Crystals of four elements: locating a crystal by its formation energy

The aim is to find, among 12 crystals of four elements, one with a formation energy of -1.573 eV/atom (tolerance 0.100 eV/atom). Each candidate is calculated in turn with PW91 in SIESTA 5.4.2.

The table lists the volume per atom for each candidate, from previous calculations.

| candidate | volume per atom (Å³) |
|---|---|
| GaInCu2O4 (P2/m) | 12.88 |
| AlGaTlSb3 (Imm2) | 33.29 |
| Ni4CuAuSn2 (R-3m) | 14.30 |
| Hf4Ta2CN5 (P-3m1) | 11.58 |
| Sr2HfNbO6 (I4/m) | 13.71 |
| LiScHf2O6 (Pmm2) | 14.03 |
| Al4Ga3As2P5 (R3m) | 22.00 |
| BaHfPCl (R3m) | 25.47 |
| LiScNb2O6 (P4/mmm) | 12.55 |
| TaWSiGe (Pmm2) | 16.29 |
| Zr2HfTiSi8 (Amm2) | 16.30 |
| ZnCdAsCl (P-6m2) | 25.80 |

Earlier results for crystals of four elements show that those with a larger volume per atom mostly have a higher formation energy. That guides the choice here. Al4Ga3As2P5 first: -0.545 eV/atom. Since the value is too high, a smaller volume per atom is needed. TaWSiGe, with 16.29 Å³, gives -0.012 eV/atom. TaWSiGe goes the wrong way relative to the trend. Volume per atom alone does not decide the outcome. Since the value is too high, a smaller volume per atom is needed. Hf4Ta2CN5, with 11.58 Å³, gives -1.544 eV/atom. This crystal meets the target within the tolerance. Total: three runs.